The target is a maximum gap near the Fermi level of 0.54 eV, within 0.02 eV, among 9 iodine-doped crystals. Calculations with rev-vdW-DF2 in Quantum ESPRESSO were done for one candidate at a time.

Values of the distance to the site's neighbours from earlier calculations are available for all the candidates and are listed in the table.

| candidate | crystal structure | defect | mean distance to neighbours (Å) |
|---|---|---|---|
| GeBi4Te7 | P-3m1 | I-doped, cell of 36 atoms | 3.3966 |
| GeBi2Sb2Te7 | P3m1 | I-doped, cell of 36 atoms | 3.2950 |
| W2Se3S | P3m1 | I-doped, cell of 24 atoms | 2.7800 |
| WMo3S8 | Pmm2 | I-doped, cell of 24 atoms | 2.8114 |
| MoTe2 | P6_3/mmc | I-doped, cell of 24 atoms | 2.7699 |
| Sn2SeS3 | P3m1 | I-doped, cell of 24 atoms | 3.0446 |
| GeSb2Te3Se | Pm | I-doped, cell of 28 atoms | 3.0474 |
| GeSb2Te3S | R3m | I-doped, cell of 28 atoms | 3.1615 |
| ZrHfS4 | P-3m1 | I-doped, cell of 24 atoms | 2.9584 |

The choice of candidates was guided by earlier results for iodine-doped crystals, in which a larger distance to the site's neighbours is mostly accompanied by a smaller maximum gap near the Fermi level.

First, I-doped GeSb2Te3Se was calculated, and the result is 0.34 eV. As this is too low, a crystal with a smaller distance to the site's neighbours was needed, and I-doped WMo3S8, at 2.8114 Å, gives 0.48 eV. Since the result is too low, I moved to I-doped MoTe2, whose distance to the site's neighbours is smaller at 2.7699 Å, and this gives 0.55 eV. Since this is within the tolerance, the search ended here with the crystal that was being looked for, having needed three runs.